Aim: a crystal among 9 crystals that contain sodium with a heat capacity at 300 K of 20.05 J/(K·mol of atoms), within 0.30 J/(K·mol of atoms). Method: PBEsol in VASP 6.6.1, one candidate at a time. From earlier calculations I already have the mean nearest-neighbour distance for every candidate:

```
candidate,structure,mean nearest-neighbour distance (Å)
Na4Br3Cl,Pm-3m,2.9218
Na8Se3S,Pm-3m,2.8693
NaLiS,P4/nmm,2.5626
Rb2NaRhF6,Fm-3m,2.2116
KNa7Se4,P-43m,2.9521
Na2LiCo3O6,C2/m,1.9923
NaSbO3,R-3,2.0627
NaNbS2,P6_3/mmc,2.5591
Na2CdPb,F-43m,3.1832
```

Guide for the search: among crystals that contain sodium, earlier results show that a larger mean nearest-neighbour distance mostly comes with a higher heat capacity at 300 K. The first candidate is KNa7Se4, which gives 24.82 J/(K·mol of atoms). The last value is too high. I continue with Rb2NaRhF6, whose mean nearest-neighbour distance of 2.2116 Å is smaller, and get 22.75 J/(K·mol of atoms). With the result above the target, I go to a smaller mean nearest-neighbour distance and calculate Na2LiCo3O6 (1.9923 Å). It gives 18.91 J/(K·mol of atoms). I estimate with a straight line through the last two results that the target lies at a mean nearest-neighbour distance of about 2.0574 Å. The nearest remaining candidate, NaSbO3 (2.0627 Å), gives 19.40 J/(K·mol of atoms). After four runs I end the search here. By the results so far and the rule I followed, the mean nearest-neighbour distance of the wanted crystal should lie between 2.0627 Å and 2.2116 Å. None of the remaining candidates has a value in that range. The nearest I came was 19.40 J/(K·mol of atoms), for NaSbO3.